On the biaxial strain in the (0001) plane at which HfTiC2 (R-3m) attains a prescribed volume per atom

The question is at which biaxial strain in the (0001) plane the volume per atom of HfTiC2 (R-3m) reaches 11.051 Å³, to within 0.020 Å³. Calculations with Quantum ESPRESSO at the PBE level are used to answer it. Calculations are, however, available only at -2.25, -1.5, -0.75 and 0 %, so the answer must be drawn from these settings alone.

A first calculation at 0 % produces 11.406 Å³.

−1.5 % is the setting taken next. The reasoning is straightforward: the value is at present too high, and stretching a crystal usually gives it more volume. At −1.5 % the calculation gives 11.160 Å³.

A straight line through the last two runs reaches the target at about −2.16 %. The nearest available setting is −2.25 %, which gives 11.038 Å³.

The target of 11.051 Å³ is thereby met to within the tolerance, and the search stops here.

All the runs discussed in this section are collected below, in order of execution.

```
strain (%)  volume per atom (Å³)
0                         11.406
−1.5                      11.160
−2.25                     11.038
```